Among 14 crystals that contain fluorine, one with a transverse speed of sound of 2.04 km/s, within 0.07 km/s, is sought. Calculations with PET-MAD-S 1.6 in UPET are run one candidate at a time.

For each candidate, earlier calculations provide the volume per atom. These values are given in the table.

```
candidate            volume per atom (Å³)
CsCdIF2 (Pmmm)                     26.567
HfAlN2F (P-6m2)                    11.299
RbNaMg2F6 (P4/mmm)                 12.527
LiF (rock salt)                     8.032
K2CaMgF6 (Fm-3m)                   14.659
BaSrF4 (Pmn2_1)                    16.380
Y2PF3 (Cmmm)                       24.013
Zn3Br4F2 (I4/mmm)                  24.218
CsNaF2 (P4/mmm)                    22.051
Ba2Cd2BiAsF2 (P4mm)                25.201
Mg2Zn2HF7 (Cm)                     10.951
CsRb2KZr2F12 (P3m1)                17.532
Na2ClF (P4/mmm)                    17.855
Ca3PbF8 (Pm-3m)                    14.469
```

Among crystals that contain fluorine, a larger volume per atom mostly goes with a lower transverse speed of sound. This follows from earlier results and guides the search.

For K2CaMgF6, the first candidate, the calculated transverse speed of sound is 3.31 km/s. Too high. A crystal with a larger volume per atom is next. Y2PF3 has 24.013 Å³ and gives 2.97 km/s. Since the value is too high, we move to a larger volume per atom. The candidate is CsCdIF2 (26.567 Å³), which gives 1.66 km/s. A linear estimate from the last two results gives a volume per atom of about 25.826 Å³. The closest remaining candidate is Ba2Cd2BiAsF2, at 25.201 Å³. It gives 1.81 km/s. This is too low, so the next candidate has a smaller volume per atom: Zn3Br4F2, with 24.218 Å³. It gives 1.85 km/s. This search closes without a result. The target is 2.04 km/s. The results so far place the wanted volume per atom between 24.013 Å³ and 24.218 Å³. No untried candidate has a value there. The best result was 1.85 km/s, for Zn3Br4F2.